We looked for a crystal among 15 films that contain scandium whose ionisation energy is 6.19 eV, with a tolerance of 0.10 eV. Each candidate was calculated in turn with r2SCAN in the unnamed code. The geometries were relaxed first, using PBEsol, and then kept fixed for these calculations.

Earlier calculations give us the band gap of each candidate, listed in the following table.

| candidate | crystal structure | film | band gap (eV) |
|---|---|---|---|
| YScInN3(11-20) | P3m1 | 8.3 Å | 1.1 |
| Sc2GaInN4(010) | P2_1/m | 4.7 Å | 0.3 |
| ScGa2InO6(100) | – | 13 Å, Sc at the surface | 3.1 |
| ScZnAlO4(11-20) | R3m | 8.0 Å | 3.7 |
| ScInO3(11-20) | R3c | 5.4 Å | 2.7 |
| ScNiSb(110) | half-Heusler | 14.9 Å | 0.1 |
| ScAl2InN4(11-20) | P3m1 | 8.3 Å | 1.8 |
| ScZnInO4(11-20) | R3m | 6.8 Å | 2.4 |
| ScGaO3(11-20) | R3c | 10.3 Å | 3.8 |
| ScGe2SbTe5(010) | Cm | 8.9 Å | 0.3 |
| ScP(11-20) | P6_3/mmc | 3.7 Å | 1.2 |
| Sc3InN4(11-20) | R-3m | 8.0 Å | 0.7 |
| Y2Sc2Si3(11-20) | P-6m2 | 4.7 Å | 0.2 |
| Sc2Si2O7(110) | C2/m | 10.1 Å | 4.8 |
| ScZn2Te3H(11-20) | P-6m2 | 7.8 Å | 1.0 |

Earlier results for films that contain scandium show that those with a larger band gap mostly have a higher ionisation energy. We used this to guide which candidate to try.

The first candidate is ScGe2SbTe5(010), and its ionisation energy comes out as 4.74 eV. That falls short of the target. Moving to a larger band gap, we tried ScAl2InN4(11-20) at 1.8 eV, which gives 4.91 eV. This is too low, so next we tried a crystal with a larger band gap: ScGa2InO6(100), whose band gap is 3.1 eV. It gives 6.73 eV. Following a straight line through the last two points, the target should be at a band gap of roughly 2.7 eV. ScInO3(11-20) (2.7 eV) is the closest remaining candidate, and it gives 6.17 eV. Since this is within the tolerance of the target, we can stop here.